Searching crystals of space group P3m1 that contain aluminium for a chosen shear modulus

Using MACE with MACE-MPA-0, the shear modulus is calculated for one candidate at a time, to find which of 12 crystals of space group P3m1 that contain aluminium has a value of 52.32 GPa, within 3.00 GPa. The table below lists the formation energy of each candidate, taken from earlier calculations.

| candidate | formation energy (eV/atom) |
|---|---|
| AlIn2As2N | −0.085 |
| ScZrAl | −0.334 |
| Al3P2N | −0.647 |
| Al8Bi3Sb3P2 | −0.112 |
| ZrTaAlC | −0.611 |
| NbAlCO | −0.950 |
| HfTi3Al2C2 | −0.707 |
| AlGaBP3 | −0.215 |
| TiAlAg | −0.053 |
| Al3NiIrRu | −0.772 |
| Al3In3P4N2 | −0.310 |
| AlGa4InSb6 | −0.150 |

For crystals of space group P3m1 that contain aluminium, previous calculations suggest that a higher formation energy usually goes together with a smaller value of the shear modulus. The search made use of this trend.

For the first candidate, HfTi3Al2C2, the calculated shear modulus is 84.31 GPa.

This is too high, so the next candidate has a higher formation energy: ScZrAl, with −0.334 eV/atom. It gives 51.98 GPa.

This matches the target of 52.32 GPa within the tolerance, so the search among the crystals ends here.